For ScAl2GaN4 (Cm), the biaxial strain in the (010) plane required to bring the minimum direct gap to 3.129 eV, within 0.010 eV, was established by a series of PBEsol calculations with CP2K 2026.2. Runs can be performed only at the settings 0, +0.8, +1.6 and +2.4 %, and no intermediate values are accessible.

The first calculation, performed at +0.8 %, yielded 3.085 eV. The first result is below the target, so a second point at +1.6 % was calculated to find the direction of change. A value of 3.035 eV was obtained. A linear estimate based on the last two results places the target near +0.10 %. The closest available setting is 0 %, at which 3.123 eV was obtained. The deviation from the target of 3.129 eV is smaller than the tolerance, and the search was stopped at this point.